At what biaxial strain in the (10-10) plane does the minimum direct gap of BaTiO3 (R3m) come to 2.937 eV, within 0.030 eV? Calculations with PBE in VASP will settle this. The calculations are limited to a fixed set of settings, namely -1.6, -0.8, 0, +0.8 and +1.6 %, and no values in between are available.

The first run, at 0 %, gives 3.043 eV. We are too high, but one run does not show which direction lowers the value. A second run at +1.6 % gives 3.153 eV. The straight line through the two most recent results crosses the target close to −1.54 %. So we run at −1.6 %, the nearest setting, and get 2.643 eV. With the target between the values at −1.6 % and 0 %, we choose −0.8 %, which sits between them, and get 2.916 eV. This result is within the tolerance, so the search is finished. An interpolation between the runs places exactly 2.937 eV at roughly −0.668 %.